**Searching crystals of space group C2/m for a chosen volume per atom**

This example shows how to search 9 crystals of space group C2/m for a volume per atom of 16.038 Å³, to within 0.200 Å³, by calculating the volume per atom of one candidate at a time with EAM in LAMMPS 22 Jul 2025. We can make use of the mean atomic mass, which is known for every candidate and given in this table.

```
candidate  mean atomic mass (u)
TaW6                        183
FeCo2Pd                      70
Co2Cu2Ag                     71
Co3NiCu2                     60
NiCu5                        63
Al7Co                        31
Pt6WMo2                     172
Co3Pd                        71
NiCu7                        63
```

A helpful pattern from earlier results on crystals of space group C2/m is that a higher mean atomic mass usually comes with a larger volume per atom. We follow it when choosing.

1. We start with Co3NiCu2, whose volume per atom comes out as 11.295 Å³.
2. Too low. Following the rule of thumb, we move to a higher mean atomic mass and try TaW6 (183 u), which gives 16.096 Å³.

That is within the tolerance. TaW6 has the required value, 16.096 Å³, found in two runs.